Among 8 crystals that contain phosphorus, we look for one with a maximum zone-centre phonon frequency without LO shift of 357.56 cm⁻¹, within 20.00 cm⁻¹. We calculate candidates one by one with PET-OMat-S+D3(BJ) in UPET 0.3.1.

We already know the volume per atom of each candidate from previous calculations. The values are as follows.

| candidate | structure | volume per atom (Å³) |
|---|---|---|
| AlIn3Sb2P2 | Amm2 | 28.525 |
| Al4B3P7 | Cm | 16.058 |
| BiPTe2Se | R3m | 27.236 |
| Sr2P2CCl2 | C2/m | 26.488 |
| Ga3In2AsP4 | Imm2 | 22.797 |
| Al5AsP4 | I-4 | 20.723 |
| In2B3PN4 | Imm2 | 10.370 |
| In5As3P2 | C2 | 27.320 |

Earlier results on crystals that contain phosphorus point to a trend: where the volume per atom is larger, the maximum zone-centre phonon frequency without LO shift is mostly lower. This trend guides the choice. We start with In2B3PN4, whose maximum zone-centre phonon frequency without LO shift comes out at 909.19 cm⁻¹. Since the value lies above the target, we move to a larger volume per atom and take Al5AsP4, at 20.723 Å³. It yields 439.32 cm⁻¹. A straight line through the last two results puts the target at a volume per atom of about 22.524 Å³. Of the candidates left, Ga3In2AsP4 comes nearest (22.797 Å³), and it gives 360.23 cm⁻¹. With this crystal the search is complete after three runs, since it is the one we are looking for.